### Searching point defects in crystals that contain oxygen for a given substitution energy

The aim is to find, among 9 point defects in crystals that contain oxygen, a crystal with a substitution energy of 2.162 eV within 0.200 eV. Candidates are calculated one after another with PBE+D3(BJ) in the unnamed plane-wave code. For each candidate, the change in volume per atom is already available from earlier calculations.

```
candidate	crystal structure	defect	change in volume (%)
NbWO4	P-6m2	Bi-doped, +1.5% biaxial strain in the (0001) plane, cell of 24 atoms	0.19
AsPO4	Pnma	Ge-doped, cell of 48 atoms	1.56
Bi2SO5	Aem2	Sn-doped, cell of 32 atoms	0.18
WMoS2O2	P-6m2	F-doped, cell of 24 atoms	-2.52
Sn2PbO3	P2_1/m	Bi-doped, cell of 24 atoms	-2.02
CdSn2O3	C2/m	Cl-doped, cell of 36 atoms	3.74
VWO4	P-6m2	As-doped, cell of 24 atoms	5.85
SnO	P4/nmm	Cu-doped, −0.75% biaxial strain in the (001) plane, cell of 32 atoms	-0.14
MgZnH4O4	C2/m	Sb-doped, cell of 40 atoms	7.43
```

Within point defects in crystals that contain oxygen, those with a larger change in volume per atom have mostly shown a higher substitution energy in earlier results, and this guides the search.

We start with Sb-doped MgZnH4O4, which gives 6.869 eV.

Since the value is too high, we turn to Ge-doped AsPO4, with a smaller change in volume per atom of 1.56 %. The result is 4.405 eV.

This is too high, so a crystal with a smaller change in volume per atom is tried next: Bi-doped Sn2PbO3, whose change in volume per atom is −2.02 %. It gives 1.299 eV.

A linear estimate from the last two results places the target near a change in volume per atom of −1.03 %. The closest remaining candidate is Cu-doped SnO (−0.14 %), which yields 2.239 eV.

That matches the target of 2.162 eV, so this is the crystal that was sought.